Matching a chosen density within crystals of space group P-43m

Which of these 13 crystals of space group P-43m comes to a density of 2.7 g/cm³ within 0.3 g/cm³? Candidates are taken one at a time, with PET-MAD-S 1.6 calculations in UPET 0.3.1.

The mean atomic mass is available for all the candidates, as follows.

| candidate | mean atomic mass (u) |
|---|---|
| Na3Ag5Se4 | 77 |
| Hf3TaC4 | 96 |
| Mg4HfN4 | 37 |
| Zn3CdSe4 | 78 |
| GaIn3As4 | 89 |
| MgZn3Se4 | 67 |
| Ta4GeC3 | 104 |
| Ga4BiP3 | 73 |
| Y3BePS4 | 48 |
| Si7Ge | 34 |
| B4As3N | 35 |
| Au4AsF | 147 |
| TiAl3N4 | 23 |

The choice is steered by earlier results for crystals of space group P-43m, in which mean atomic mass and density mostly rise together, a higher mean atomic mass going with a higher density.

Starting with GaIn3As4: 5.5 g/cm³. Too high. Moving to a lower mean atomic mass, we try Y3BePS4 (48 u), which gives 3.5 g/cm³. On a straight line through the last two results, the target would lie at a mean atomic mass of roughly 32 u. Among the remaining candidates Si7Ge comes closest, with 34 u. It gives 2.7 g/cm³. This is the crystal we were looking for, so the search stops here.